## InS (Pnnm): adjusting share of S replaced by Se to reach a required lattice parameter c

Problem: determine the share of S replaced by Se that gives InS (Pnnm) a lattice parameter c of 3.9465 Å ± 0.0090 Å. Method: PBEsol, as run in VASP 6.6.1. Calculations are available only at the following settings: 0, 12.5, 50, 75 and 100 %.

We begin at 75 %, which yields 4.0888 Å. This is too high. One run does not show which direction to take, so a second run is made at 50 %, giving 4.0399 Å.

A straight line through the last two points puts the target near 2 %. We run at 0 %, the nearest available setting, and obtain 3.9501 Å. This is within the tolerance, so the search ends.